Which of 12 crystals of space group Cm has a minimum optical phonon frequency of 89.93 cm⁻¹, within 3.00 cm⁻¹? The candidates were calculated one at a time with MACE-MPA-0 in MACE 0.3.16 to answer this. Previous calculations supply the bulk modulus for all candidates, listed in the table that follows.

```
candidate   bulk modulus (GPa)
GaCd2CuTe4                37.8
Ge3Pb                     48.8
Y2Al3GaN6                144.7
Ti5GeSnC5                177.7
Hf2Ti2NbN5               261.2
Y2ScNbO7                 102.2
ZrHfNb2O8                138.8
Zr2Sn2SeS7                36.5
Na3Cu5O4                  58.6
Ti3NbCN3                 264.7
InCd2AgSe4                38.6
ScNb2AlO8                151.2
```

Earlier results for crystals of space group Cm show that those with a higher bulk modulus mostly have a higher minimum optical phonon frequency, and this guided the choice of candidates.

1. The search begins with Hf2Ti2NbN5, which gives a minimum optical phonon frequency of 99.19 cm⁻¹.
2. To bring the value down, the search moves to a lower bulk modulus and takes Ti5GeSnC5 (177.7 GPa), which gives 113.42 cm⁻¹.
3. The value for Ti5GeSnC5 runs counter to the rule of thumb and moves away from the target, so the bulk modulus alone does not settle the matter, and the search continues. Since the result lies above the target, the next candidate has a lower bulk modulus. It is ZrHfNb2O8, at 138.8 GPa, and it gives 67.15 cm⁻¹.
4. A linear estimate based on the last two results suggests a bulk modulus of about 158.0 GPa. The nearest remaining candidate is ScNb2AlO8, at 151.2 GPa, with a result of 98.50 cm⁻¹.
5. The value is too high, which points to a crystal with a lower bulk modulus, and Y2Al3GaN6, whose bulk modulus is 144.7 GPa, yields 88.90 cm⁻¹.

This crystal meets the target within the tolerance and ends the search.